Out of 11 crystals with the Heusler structure, which one has an elastic constant C11 of 222.30 GPa, within 9.00 GPa? We calculate elastic constant C11 one candidate at a time with PET-OMat-S in UPET.

Here is the mean nearest-neighbour distance of each candidate, from earlier calculations:

| candidate | mean nearest-neighbour distance (Å) |
|---|---|
| VFe2Si | 2.4365 |
| Li2AgSn | 2.8254 |
| VFeRu2 | 2.5942 |
| MgZn2Au | 2.7641 |
| LiCd2Ru | 2.8127 |
| Ti2CrPt | 2.6757 |
| GaCu2Au | 2.6514 |
| Ni2CuW | 2.5166 |
| FeRu2Sn | 2.6972 |
| MnTlNi2 | 2.6496 |
| Ni2RuGe | 2.5294 |

For crystals with the Heusler structure, a larger mean nearest-neighbour distance has mostly gone with a lower elastic constant C11 in earlier results, so that's a useful guide here.

We start with Ni2RuGe, and its elastic constant C11 comes out at 136.86 GPa. Since the result is below the target, we pick VFe2Si with its smaller mean nearest-neighbour distance of 2.4365 Å. That gives 216.50 GPa. This one meets the target of 222.30 GPa within the tolerance, which makes it the crystal we were after.